Using GPAW at the PBE level, we calculate the density of states near the Fermi level of 13 crystals that contain germanium one at a time until a value of 0.27 states/eV per atom, within 0.01 states/eV per atom, is found. Prior to these calculations, all structures were relaxed using rev-vdW-DF2.

Known values of the mean atomic mass for all candidates are summarised as follows.

\begin{tabular}{lrr}
\hline
candidate & structure & mean atomic mass (u) \\
\hline
Cu3GeO4 & Cm & 40.9 \\
CdGe2SnTe5 & P3m1 & 112.7 \\
ScInGe2Te5 & P3m1 & 104.8 \\
GePbSeC & P3m1 & 92.7 \\
Ge2SnC & P3m1 & 69.0 \\
GeSn4C3 & P3m1 & 72.9 \\
AuGe2SbO5 & P3m1 & 60.4 \\
Si4GeC3 & P3m1 & 27.6 \\
Ge2PbC & P3m1 & 91.1 \\
WGeTe2S2 & P3m1 & 96.0 \\
Ti2Ge2Te5 & P-3m1 & 97.7 \\
CuGeO2 & P4/nmm & 42.0 \\
GeSe2 & CdI2 type & 76.9 \\
\hline
\end{tabular}

Among crystals that contain germanium, previous calculations show that a higher mean atomic mass generally accompanies a higher density of states near the Fermi level. The selection is informed by this correlation.

For the first candidate, CdGe2SnTe5, the calculated density of states near the Fermi level is 0.59 states/eV per atom. Since the result lies above the target, the next candidate should have a lower mean atomic mass. The choice is AuGe2SbO5 (60.4 u), giving 0.34 states/eV per atom. Joining the two most recent results with a straight line indicates a mean atomic mass of roughly 45.8 u. CuGeO2, at 42.0 u, is the closest remaining choice and returns 0.27 states/eV per atom. Agreement with 0.27 states/eV per atom is achieved within the tolerance, identifying this crystal as the one sought.